Candidates for a target electron affinity among single layers that contain sulfur

The task is to find which of 11 single layers that contain sulfur has an electron affinity of 4.3 eV, within 0.1 eV. Single-candidate runs with HSE06 in VASP are used. The crystal structures were relaxed beforehand with PBE.

The band gap of each candidate, known from earlier calculations, is listed below.

\begin{tabular}{lr}
\hline
candidate & band gap (eV) \\
\hline
ZrTiPtS6 & 1.69 \\
ZrHf2SeS5 & 1.79 \\
ZnS & 3.83 \\
Zr2TiSe2S4 & 1.18 \\
PtS2 & 2.64 \\
Ta2NiS5 & 0.27 \\
Ti2SeS3 & 1.31 \\
Zr3Se5S & 1.26 \\
ZrHf3S8 & 2.06 \\
Zr2PtSnS8 & 1.74 \\
TiSeS & 1.14 \\
\hline
\end{tabular}

Among single layers that contain sulfur, a larger band gap mostly goes with a smaller electron affinity, according to earlier results. The choice of the next candidate follows this trend.

First, Ta2NiS5 is calculated, giving 5.5 eV. The result is too high. Zr2PtSnS8, with a larger band gap of 1.74 eV, follows and gives 5.3 eV. Above target, so the next choice is PtS2, with a larger band gap of 2.64 eV. It yields 4.4 eV. With a deviation from 4.3 eV inside the tolerance, this crystal is the one sought.